Search for the pressure that gives Fe2CoNi (Cm) a target maximum atomic spin moment

The pressure is to be found at which Fe2CoNi (Cm) has a maximum atomic spin moment of 2.606 μB, within 0.004 μB. Calculations are done with PBE in the unnamed code. No settings other than 0, 2.5, 5 and 10 GPa are available for runs.

At 10 GPa, the first result is 2.526 μB. The result from the first run, made at one end of the settings, is too low. The search is thus confined to one side, and 5 GPa follows. The value obtained is 2.565 μB. A straight line through the last two runs reaches the target at about -0.3 GPa. The nearest available setting, 0 GPa, gives 2.606 μB. With this, the target of 2.606 μB is matched within the tolerance. The search ends here.